This section identifies which of 13 films that contain bismuth has a band gap of 1.690 eV, within 0.070 eV. We calculated candidates one by one with PBE in VASP. Earlier calculations give the mean nearest-neighbour distance of every candidate. These values are listed below.

```
candidate	crystal structure	film	mean nearest-neighbour distance (Å)
CePdBi(110)	half-Heusler	12.1 Å	2.886
Al2BiAs(11-20)	R3m	8.6 Å	2.549
BiSb(11-20)	R3m	9.0 Å	3.012
AlNiPdBi(100)	Pmn2_1	8.3 Å	2.525
Bi2SeO2(101)	I4/mmm	3.7 Å	2.299
Bi2Sb2Te3Se3(010)	Cm	6.3 Å	2.732
NaBiSe2(001)	Fd-3m	6.0 Å	2.811
LaY2Bi3(001)	–	10 Å, Y at the surface	3.200
AgBiAsI(11-20)	P3m1	8.5 Å	2.745
SnPb2Bi3(100)	–	9 Å, Pb at the surface	3.140
PdBi2(100)	I4/mmm	8.4 Å	2.891
Zr2Rh2BiSb(11-20)	R3m	9.0 Å	2.656
Ba4BiSb(100)	I4mm	5.3 Å	3.500
```

We guided the choice by a trend seen in earlier results for films that contain bismuth. Those with a larger mean nearest-neighbour distance mostly show a smaller band gap.

The first calculation, for LaY2Bi3(001), gives 0.000 eV.

The value is too low. The next candidate, Bi2SeO2(101), has a smaller mean nearest-neighbour distance of 2.299 Å and gives 1.706 eV.

It is therefore the crystal we were looking for. The search took two runs.